Which pressure gives ZrNb4VN6 (P3m1) a lattice parameter c of 14.99 Å, within 0.01 Å? Runs with PBEsol in Quantum ESPRESSO settle it. You can run the calculation at 0, 4, 8 and 12 GPa, but at no other setting.

At 0 GPa, the first result is 15.04 Å.

The current result is too high. Because pressure usually shortens the lattice parameters, the step goes to 8 GPa. It gives 14.92 Å.

The linear estimate from the last two runs is about 3.3 GPa, so the next run is at 4 GPa, the closest available setting: 14.99 Å.

The result is close enough to 14.99 Å, and the search ends here.

The table lists all runs described above in the order in which they were made.

```
pressure (GPa)  c (Å)
0               15.04
8               14.92
4               14.99
```